### Matching a given ionisation energy among films with (001) faces

Among 12 films with (001) faces, the one with an ionisation energy of 8.0 eV, within 0.2 eV, is sought. Candidates are calculated one after another with PBE, using VASP 6.6.1. The mean nearest-neighbour distance of each candidate, known from earlier calculations, is listed in the following table.

| candidate | crystal structure | film | mean nearest-neighbour distance (Å) |
|---|---|---|---|
| ZrO2(001) | P2_1/c | 8.0 Å | 2.007 |
| Mg3Si3S2O7(001) | – | 7 Å, S at the surface | 1.879 |
| TiGe2O6(001) | C2 | 17.6 Å | 1.766 |
| NaMgAs(001) | P4/nmm | 7.2 Å | 2.902 |
| TiS2(001) | Fd-3m | 9.8 Å | 2.340 |
| CaO(001) | rock salt | 9.7 Å | 2.368 |
| Si2SeO3(001) | – | 7 Å, Se at the surface | 1.701 |
| NaBr(001) | rock salt | 15.1 Å | 2.982 |
| SiO2(001) | P4_12_12 | 8.8 Å | 1.596 |
| SrCaSi(001) | Pnma | 9.1 Å | 3.038 |
| TiO2(001) | P4_2/mnm | 7.4 Å | 1.881 |
| LiCl(001) | rock salt | 12.9 Å | 2.517 |

Among films with (001) faces, earlier calculations indicate that those with a larger mean nearest-neighbour distance generally have a lower ionisation energy, and the selection was made on this basis.

For the first candidate, ZrO2(001), the ionisation energy comes out as 7.1 eV.

The result lies below the target, so TiGe2O6(001), whose mean nearest-neighbour distance is smaller at 1.766 Å, is calculated next. It yields 8.1 eV.

This crystal is therefore the one sought.